The aim of this part was to find the thickness of a film with (110) faces at which the mean nearest-neighbour distance of GaAs (zinc blende) reached 2.426 Å, within 0.003 Å. To answer this, calculations were run with PET-OMat-S in UPET 0.3.1. Because runs were possible at 4.1, 8.2, 12.2 and 16.3 Å only, the search was restricted to this set of settings.

At 16.3 Å, the first calculation gave 2.478 Å. The value from the first run was too high, and that run had been made at one end of the range of settings. This left only settings on one side, and of these 12.2 Å was run next, giving 2.474 Å. The last step had gone in the right direction but not far enough, so the next run was at 4.1 Å, further on. This gave 2.426 Å. This was within the tolerance of the target, so the search ended.